Calculations with PBEsol, run in CP2K, were used to find the shear strain between [100] and [010] that brings the minimum direct gap of Zr3HfO8 (Pmm2) to 3.82 eV, allowing a deviation of 0.02 eV. The geometries are taken from an earlier relaxation carried out with PBE. For this question the available runs cover 0, +2.25, +4.5 and +6.75 % only.

The first run, at 0 %, gives 4.22 eV. Too high at the extreme setting, so the next run moves inward. At +4.5 % the result is 4.00 eV.

By a linear estimate from the last two runs, the target should lie near +8.2 %. Using the closest available setting, +6.75 %, gives 3.83 eV. This meets the target of 3.82 eV within the tolerance, and the search is complete.